**Choosing the pressure that gives Mg2TiO4 (spinel) a wanted band gap**

Here the task is to find which pressure gives Mg2TiO4 (spinel) a band gap of 4.607 eV, within 0.005 eV, and PBEsol calculations in VASP do the work. What we have to work with is a fixed set of settings, namely 0, 2.5, 5, 7.5 and 10 GPa.

First we try 5 GPa. That gives 4.556 eV. That is too low, and from a single run we can't tell which way to move, so the second run goes at 10 GPa. It gives 4.606 eV. That is within the tolerance of the target, so the search stops here.